The electronic permittivity of SrPtTeO6 (P312) depends on the biaxial strain in the (0001) plane, and the task is to find the setting at which it equals 4.296 within 0.010. All calculations use PBEsol in VASP. For this question, the available settings are -4.5, -3, -1.5 and 0 %. Runs at any setting in between cannot be made.

The initial run is made at 0 % and gives 4.473. The search began at one of the two extreme settings, and the value obtained there was too high. This leaves only the settings on a single side as options, and -3 % was run next. It gave 4.300. The result of 4.300 at -3 % is within the tolerance, and -3 % is taken as the answer. In all, two runs were needed.